Among 9 films that contain tin, one was sought with an electron affinity of 3.46 eV, within 0.06 eV. The revPBE calculations, run in GPAW 26.7.0, took one candidate at a time. All crystal structures had been relaxed beforehand using PBEsol.

Earlier calculations had already given the band gap of each candidate, as listed below.

| candidate | crystal structure | film | band gap (eV) |
|---|---|---|---|
| WSnTe2S2(110) | Imm2 | 5.4 Å | 0.543 |
| Na2CdSnSe4(010) | C2/m | 9.9 Å | 0.536 |
| Ba2SnO4(001) | I4/mmm | 19.9 Å | 2.468 |
| ZnSnTeC(11-20) | R3m | 7.6 Å | 0.467 |
| Si2GeSn(11-20) | R3m | 4.1 Å, H-capped | 2.118 |
| SnTe(001) | rock salt | 6.3 Å | 0.622 |
| CsRbSnF6(11-20) | P3m1 | 12.4 Å | 4.980 |
| Si3GeSn2(100) | Imm2 | 8.2 Å, H-capped | 0.951 |
| Ge3Sn3Te3SeS2(010) | Cm | 18.6 Å | 0.570 |

For films that contain tin, earlier results suggested that a larger band gap usually meant a smaller electron affinity, so the search followed that lead.

1. The calculation for Si2GeSn(11-20), the first candidate, gave 2.81 eV.
2. Since the value was below the target, Si3GeSn2(100) was tried next, with a smaller band gap of 0.951 eV. The result was 3.50 eV.

This crystal met the target, and the search ended there.